For Al2In3Sb5 (Imm2), a lattice parameter a of 4.5739 Å is wanted, with a tolerance of 0.0090 Å. The share of In replaced by Ga is changed from run to run, and the lattice parameter a is calculated each time with PET-OMat-S in UPET 0.3.1. Calculations can be run only at the following settings: 0, 33.3, 66.7 and 100 %.

The first run is made at 66.7 %, and a value of 4.4604 Å is obtained.

Since the value is too low and the right direction is not yet known, a second run is made at 33.3 %. This gives 4.5192 Å.

A linear estimate from the last two runs puts the target at about 2 %. Since the nearest setting that can be used is 0 %, the next run is made there. It gives 4.5778 Å.

This is within the tolerance, so the search is complete.

For reference, every run made so far is given below, in order.

```
share replaced (%)   a (Å)
66.7                4.4604
33.3                4.5192
0                   4.5778
```